One candidate at a time, calculations with optB88-vdW in CP2K 2026.2 determine the maximum zone-centre phonon frequency without LO shift until one of 11 crystals of space group P-6m2 gives 208.7 cm⁻¹ within 6.0 cm⁻¹.

The following table gives the volume per atom of each candidate from earlier calculations.

```
candidate  volume per atom (Å³)
WMoS4                     18.27
InPbAsI2                  43.30
WMoSe4                    21.52
WMoTe4                    27.26
Al6CuIr                   15.74
GaInS2                    24.73
TiMo3Se8                  21.91
TaSnS4                    21.33
NbWTe4                    28.00
Ca2AsBr                   33.30
ZrWTe2S2                  23.48
```

Earlier results for crystals of space group P-6m2 show that those with a larger volume per atom mostly have a lower maximum zone-centre phonon frequency without LO shift. This guides the choice of candidates. The first candidate is TiMo3Se8. Its maximum zone-centre phonon frequency without LO shift is 327.6 cm⁻¹. The value is too high, so Ca2AsBr, with a larger volume per atom of 33.30 Å³, comes next and gives 212.3 cm⁻¹. The crystal therefore fits the target, which ends the search.